We seek the pressure at which the lattice parameter a of Cu2Ag3AuSn2 (Amm2) comes to 4.4384 Å, within 0.0080 Å. Each run is a calculation with PBEsol in GPAW. The settings open to calculation are 0, 5, 10, 15 and 20 GPa.

The first run, at 0 GPa, gives 4.6003 Å. The current value is too high. Since pressure usually shortens the lattice parameters, the setting should move accordingly. The next run uses 5 GPa. Its value is 4.5533 Å.

The last two runs define a straight line. It meets the target at roughly 17.2 GPa, so the next run is at 15 GPa. The value is 4.4748 Å. By a linear estimate, the target lies at about 19.6 GPa. The closest setting we can use is 20 GPa, which gives 4.4419 Å. This meets the target of 4.4384 Å within the tolerance. The search stops after four runs.